## Setting the density of As2Te2S (C2/m) through the biaxial strain in the (100) plane

Take As2Te2S (C2/m). We change its biaxial strain in the (100) plane until the density is 5.733 g/cm³, within 0.010 g/cm³. The calculations are PET-OMat-S+D3(BJ), done in UPET 0.3.1. There are runs at -1.2, 0, +1.2 and +2.4 %. Those are the only settings we can use.

At 0 %, the first run gives 5.798 g/cm³.

The value came out too high. What we know is that stretching a crystal usually lowers its density. So +1.2 % is the sensible next step. It gives 5.726 g/cm³. That result falls inside the tolerance. The search ends here, with two runs in total.